At what strain along [001] under uniaxial stress does the volume per atom of MnNiSb (half-Heusler) reach 16.46 Å³, to within 0.01 Å³? Calculations with PBEsol in GPAW answer the question. Any answer has to come from a short list, since runs are available at -1.2, 0, +1.2 and +2.4 % and nowhere in between.

The opening run is made at 0 % and returns 16.39 Å³. Because stretching a crystal usually gives it more volume, a value that is too low points towards +1.2 %. Running that setting yields 16.46 Å³. That lies within the tolerance, and no further runs are needed.